Among 8 films that contain oxygen, we look for one with an ionisation energy of 5.589 eV, to within 0.200 eV. Each candidate is calculated in turn with PBEsol, using the unnamed plane-wave code. From earlier calculations we already know the band gap of every candidate. They are collected here.

```
candidate,crystal structure,film,band gap (eV)
NbAlO4(010),Pbcn,11.3 Å,2.75
TiO2(010),Pnma,3.7 Å,3.68
Lu4S5O(100),C2,14.7 Å,2.41
LaBiTeO2(100),I4mm,8.1 Å,1.37
ZnSnO3(001),C2/m,17.6 Å,1.36
LiInO2(100),I4_1/amd,8.7 Å,1.93
SbPO4(010),P2_1/m,18.2 Å,3.61
Ba4P2O(110),Cmce,9.7 Å,1.01
```

For films that contain oxygen, earlier results suggest that where the band gap is larger, the ionisation energy is mostly higher as well. That points us toward the next candidate.

The first candidate is TiO2(010), and its ionisation energy comes out as 7.857 eV.

Since the value is too high, we pick a candidate with a smaller band gap. That is NbAlO4(010), at 2.75 eV, which yields 6.835 eV.

A straight line through the last two results puts the target at a band gap of about 1.62 eV. Of the remaining candidates, LaBiTeO2(100) comes nearest (1.37 eV), and it gives 3.969 eV.

If we draw a straight line through the last two results, the target falls at a band gap of roughly 2.15 eV. The closest candidate left is LiInO2(100), at 1.93 eV, which yields 5.574 eV.

So this is the crystal in question, and no further candidates need to be checked.